Which of these 11 crystals with the rock-salt structure reaches a bulk modulus of 193 GPa within 6 GPa? Running them in turn with r2SCAN in the unnamed code.

Below is the mean nearest-neighbour distance for every candidate, taken from earlier calculations.

```
candidate  mean nearest-neighbour distance (Å)
ZnO                                     2.1338
ThN                                     2.5848
ScS                                     2.6041
ScBi                                    3.0050
GaSe                                    2.7353
SnTe                                    3.1852
GaSb                                    2.8710
AlSe                                    2.7188
BaTe                                    3.5315
ZrN                                     2.2931
InSe                                    2.9304
```

Earlier results on crystals with the rock-salt structure: as the mean nearest-neighbour distance rises, the bulk modulus mostly falls. A larger mean nearest-neighbour distance usually means a lower bulk modulus. This guides which candidate to try.

1. First candidate: ScS. Bulk modulus: 107 GPa.
2. This is below the target, so a crystal with a smaller mean nearest-neighbour distance is next: ZnO, with 2.1338 Å. It gives 193 GPa.

That matches the target of 193 GPa. This is the crystal we looked for.